Which of the crystals of three elements has the wanted effective electron mass

The target is an effective electron mass of 0.405 mₑ, within 0.020 mₑ. The candidates are 11 crystals of three elements. They are calculated one after the other with PBE in FLEUR. All structures come from an earlier relaxation with PBEsol.

The band gap of every candidate has been calculated before. These values appear in the table.

| candidate | structure | band gap (eV) |
|---|---|---|
| CaBrCl | P2/m | 4.8 |
| Ca4S3O | Pm-3m | 2.2 |
| LiMgP | half-Heusler | 1.5 |
| ScAlN2 | P-4m2 | 2.2 |
| Sr3CaS4 | Pm-3m | 2.4 |
| LaAlO3 | cubic perovskite | 3.6 |
| MgZnSe2 | R-3m | 0.4 |
| Sr2ZnN2 | I4/mmm | 0.9 |
| Sr2ClF3 | R3m | 6.1 |
| BaSnS2 | R-3m | 1.3 |
| YGa2N3 | P3m1 | 1.4 |

Earlier results for crystals of three elements show that a larger band gap mostly goes with a larger effective electron mass. This guides the choice among these candidates. For the first candidate, LiMgP, the effective electron mass is 0.316 mₑ. The value falls short. A larger band gap should help, so Sr3CaS4 (2.4 eV) is next. It gives 0.414 mₑ. Its result lies within the tolerance of the target value, 0.405 mₑ. This crystal is the one sought.